Adjusting thickness of a hydrogen-capped film with (10-10) faces to reach a specified electron affinity in SiC (wurtzite)

At which thickness of a hydrogen-capped film with (10-10) faces does the electron affinity of SiC (wurtzite) reach 2.555 eV, within 0.030 eV? Calculations with LDA in GPAW are used to find it. Structure relaxation was done separately, with r2SCAN, before these calculations. The choice of setting is restricted to 5.3, 8, 10.7 and 13.3 Å.

The search begins at 5.3 Å, which gives 1.903 eV. Because the first run sat at the edge of the range and its value was too low, the search can only move in one direction. 8 Å is next and yields 2.266 eV. Not yet far enough. The search continues to 10.7 Å, where the result is 2.461 eV. Moving further the same way, to 13.3 Å, gives 2.573 eV. That meets the target of 2.555 eV. Search complete.